This search examines 13 crystals that contain tungsten for an effective hole mass of 0.941 mₑ, with a tolerance of 0.020 mₑ. Each candidate is calculated individually with r2SCAN+D3(BJ), using VASP 6.6.1. The table below lists the minimum direct gap of the candidates, taken from earlier calculations.

| candidate | structure | minimum direct gap (eV) |
|---|---|---|
| WMoTeSe3 | C2/m | 1.2 |
| WSeS | P6_3mc | 1.8 |
| WSe2 | P6_3/mmc | 1.6 |
| WMo3Se4S4 | P3m1 | 1.0 |
| W3TeSe2S3 | Cm | 1.2 |
| W2Se3S | Cm | 1.6 |
| WMo3Se2S6 | Pmm2 | 1.4 |
| W2Te2SeS | P3m1 | 1.2 |
| WS2 | R3m | 2.0 |
| W2Mo2Se7S | Pm | 1.4 |
| W3MoTe4Se4 | Cm | 1.2 |
| W2Mo2Te5S3 | Pm | 0.9 |
| W4TeSe4S3 | Cm | 1.3 |

Earlier results for crystals that contain tungsten show that those with a larger minimum direct gap mostly have a smaller effective hole mass. This guides the choice of candidates.

1. Starting with W4TeSe4S3, one obtains an effective hole mass of 0.844 mₑ.
2. This is too low, so a crystal with a smaller minimum direct gap is taken next. The choice is W3TeSe2S3, with a minimum direct gap of 1.2 eV, and it gives 0.769 mₑ.
3. For W3TeSe2S3 the result departs from the target rather than approaching it. The minimum direct gap therefore cannot be the sole guide, and further candidates are examined. Since the result is too low, the search moves to a smaller minimum direct gap. The candidate WMo3Se4S4, whose minimum direct gap is 1.0 eV, gives 0.945 mₑ.

Accordingly, this is the crystal sought, and the search is concluded.